**Finding a suitable ionisation energy among films that contain sulfur**

We ask which of 9 films that contain sulfur has an ionisation energy of 6.4 eV, within 0.1 eV. The ionisation energy is calculated with PBEsol in Quantum ESPRESSO 7.5, one candidate at a time.

As a starting point, the following table gives the band gap of each candidate, taken from earlier calculations.

```
candidate       crystal structure                   film  band gap (eV)
CaCdS2O8(010)                Amm2                 10.4 Å           3.62
GeS(11-20)                    R3m                  5.6 Å           0.60
Pb3SeS2(10-10)              P-3m1                 11.0 Å           0.75
Mg2TeS(11-20)                   –  9 Å, S at the surface           2.69
SnS2(001)                   Fd-3m                 10.4 Å           0.86
Pb5Se3S2(100)              I4/mmm                  8.5 Å           1.03
Ag2GeS3(100)               Cmc2_1                  5.8 Å           1.49
Na3LiS4(11-20)              P-6m2                  6.5 Å           1.17
Na2PS3(110)                  C2/m                 16.7 Å           2.75
```

For films that contain sulfur, earlier results indicate that the ionisation energy is mostly higher where the band gap is larger. This relation helps in choosing which candidate to try.

We begin with Na3LiS4(11-20), for which the calculation gives 4.2 eV.

Since the value is too low, we move to a crystal with a larger band gap, namely CaCdS2O8(010) at 3.62 eV. Its result is 7.6 eV.

A straight line through the last two results puts the target at a band gap of about 2.76 eV. Among the remaining candidates, Na2PS3(110) comes nearest, at 2.75 eV, and it gives 5.0 eV.

After three runs, the search closes without finding the crystal it was looking for. Judging from the results and the guiding rule, that crystal should have a band gap somewhere between 2.75 eV and 3.62 eV, yet no remaining candidate lies in this interval. The nearest value obtained was 7.6 eV, for CaCdS2O8(010).